Target for this search: a longitudinal speed of sound of 7.44 km/s, within 0.10 km/s, among 13 crystals of space group P4/mmm. The candidates are calculated one by one with PET-OMat-S in UPET. The candidates and their known values of the mean atomic mass are listed below.

| candidate | mean atomic mass (u) |
|---|---|
| Sn3PbSeS3 | 92 |
| Zr2AsN | 68 |
| Sc2V2CuPt | 75 |
| AlNi6Pt | 72 |
| Co2NiRu | 69 |
| Al3Rh2Ru | 65 |
| AlPbAsSe | 97 |
| Fe9CoPt2 | 79 |
| HfTa3C4 | 96 |
| HgPd | 154 |
| SrCaTe2 | 96 |
| Sr2TiCrO6 | 37 |
| Zr2ZnPd | 89 |

Previous results for crystals of space group P4/mmm point to an opposing tendency, namely that a higher mean atomic mass mostly accompanies a lower longitudinal speed of sound. This informs the choice.

The first calculation, for AlPbAsSe, yielded 3.77 km/s.

The result falls short of the target. The next candidate is therefore Sr2TiCrO6, whose mean atomic mass is lower at 37 u. Its result was 7.38 km/s.

The result matches the target of 7.44 km/s, so this is the crystal that was looked for. The search took two runs.